This memo describes a search among 11 crystals of space group Cmc2_1 for one with a mean nearest-neighbour distance of 2.6845 Å, within 0.0500 Å. Candidates are calculated one by one with rev-vdW-DF2 in Quantum ESPRESSO 7.5.

The table below lists the known mean atomic mass for each candidate.

| candidate | mean atomic mass (u) |
|---|---|
| SnTe | 123.16 |
| GeSnO2 | 55.83 |
| HI | 63.95 |
| HgBr2 | 120.13 |
| SnO | 67.35 |
| GeSnTe4 | 116.96 |
| IF3 | 45.97 |
| HgI2 | 151.46 |
| HfGeTe4 | 126.92 |
| HCl | 18.23 |
| HBr | 40.46 |

Earlier results for crystals of space group Cmc2_1 show that those with a higher mean atomic mass mostly have a larger mean nearest-neighbour distance. This guides the choice of the next candidate.

1. For GeSnO2, the first candidate, the calculated mean nearest-neighbour distance is 1.9737 Å.
2. With the result too low, a candidate with a higher mean atomic mass is selected, namely HgBr2 at 120.13 u. It yields 2.5114 Å.
3. The linear estimate based on the last two results corresponds to a mean atomic mass of approximately 140.83 u. The next candidate is therefore HgI2, with 151.46 u, which gives 2.6801 Å.

The search is therefore complete, with this crystal as the result after three runs.